This study searches for the biaxial strain in the (0001) plane that brings the in-plane stress of Mg2AsCl (R3m) to -1.6 GPa, to within 0.3 GPa, using PET-OMat-S+D3(BJ) calculations in UPET. Only the settings -3, -1.5, +1.5 and +3 % were available for the runs.

At -3 %, the first calculation gives a value of -3.1 GPa.

At this point the result is too low. It is known that more stretching needs more tensile stress. This points the search toward -1.5 %, where the value is -1.5 GPa.

The value is close enough to the target, and the search ends after two runs.